Goal: find one of 13 crystals of three elements with a minimum direct gap of 3.1 eV, within 0.3 eV. Candidates are calculated one by one with HSE06+D4 in the unnamed code. Before these calculations, all structures had been relaxed with PBEsol.

Candidates and their known mean atomic mass:

| candidate | mean atomic mass (u) |
|---|---|
| Al2SiO5 (C2/c) | 20 |
| Ga4SbP3 (R3m) | 62 |
| Al2Ga3N5 (R3m) | 33 |
| Zn2BrCl3 (P-6m2) | 53 |
| MgSiN2 (Pna2_1) | 20 |
| Ga3In2N5 (R3m) | 51 |
| GaInO3 (Cm) | 47 |
| Al2SiO5 (P-1) | 20 |
| HgCdTe2 (P3m1) | 142 |
| InAgO2 (R-3m) | 64 |
| KCuO (I4/mmm) | 40 |
| GaAlP2 (P3m1) | 40 |
| Ga7SbAs6 (R3m) | 76 |

Among crystals of three elements, a higher mean atomic mass mostly goes with a smaller minimum direct gap. Earlier results show this, and the search uses it.

We start with InAgO2. It gives 2.6 eV. This is too low. So a crystal with a lower mean atomic mass is next: Ga4SbP3, with 62 u. It gives 0.5 eV. The result for Ga4SbP3 does not follow the rule of thumb. So mean atomic mass does not explain everything. The search continues. Since the result lies below the target, we turn to a crystal with a lower mean atomic mass, namely Al2Ga3N5 at 33 u. It gives 3.6 eV. This is too high. So a crystal with a higher mean atomic mass is next: KCuO, with 40 u. It gives 2.9 eV. This crystal is the match. The search took four runs.